The question was at which share of Mg replaced by Zn the band gap of Mg2GeO4 (spinel) reaches 6.4 eV, within 0.1 eV. We answered it with evGW0@r2SCAN calculations in VASP 6.6.1. Before these calculations, all structures had already been relaxed with PBEsol. Runs were only possible at 0, 25, 50, 75 and 100 %.

A first run was made at 100 % and gave 4.0 eV. After the first run at the end of the range gave too low a value, the only settings left were on one side of it. We ran 50 % next. The result was 4.8 eV.

Still short of the target, though moving the right way. We went on to 25 %, which gave 5.4 eV. The step had been in the right direction but too small. A run further on, at 0 %, gave 6.4 eV. With that, the target was met and the search was closed.

The runs described above are collected in the following table, in the order they were made.

```
share replaced (%)	band gap (eV)
100	4.0
50	4.8
25	5.4
0	6.4
```